Adjusting biaxial strain in the (001) plane to reach a target density in Al2O3 (C2/m)

This entry records a search for the biaxial strain in the (001) plane at which Al2O3 (C2/m) has a density of 3.354 g/cm³, to within 0.010 g/cm³. All runs use PET-OMat-S in UPET. It should be recorded that runs were possible at 0, +1.5, +3 and +4.5 % and at no other settings.

The initial run at 0 % returned 3.509 g/cm³.

The present result is too high, and because stretching a crystal usually lowers its density, the appropriate side of the range is clear. The next run, at +3 %, returned 3.349 g/cm³.

This result falls within the accepted tolerance around the target of 3.354 g/cm³. No further setting was tested.

Interpolating between the runs, exactly 3.354 g/cm³ would be reached at about +2.91 %.